Selection among crystals that contain sulfur by minimum direct gap

This section searches 10 crystals that contain sulfur for a minimum direct gap of 2.705 eV within 0.080 eV, calculating one candidate after another with mBEEF in VASP 6.6.1. Before the calculations reported here, each structure was relaxed using HSE06. Known mean atomic mass of the candidates:

\begin{tabular}{lr}
\hline
candidate & mean atomic mass (u) \\
\hline
ZnS (P6\_3mc) & 48.72 \\
Zn2Cd2SeS3 (R3m) & 66.34 \\
AgSbS (Pnma) & 87.23 \\
Cu2SiS3 (Cmc2\_1) & 41.89 \\
GaCuS2 (R-3m) & 49.35 \\
CuCSN (P6\_3mc) & 30.41 \\
ScCuS2 (R-3m) & 43.16 \\
ZnHg2PbS4 (R3m) & 100.25 \\
Cu2SiSeS2 (Imm2) & 49.71 \\
ZnHgS2 (R3m) & 82.52 \\
\hline
\end{tabular}

Earlier results for crystals that contain sulfur show that those with a higher mean atomic mass mostly have a smaller minimum direct gap. This guides the choice of the next candidate.

Calculation begins with ZnHgS2, which gives 0.967 eV. The result falls short of the target. The next candidate has a lower mean atomic mass: CuCSN (30.41 u), giving 2.672 eV. The tolerance is met, and this crystal is the one looked for. The search took two runs.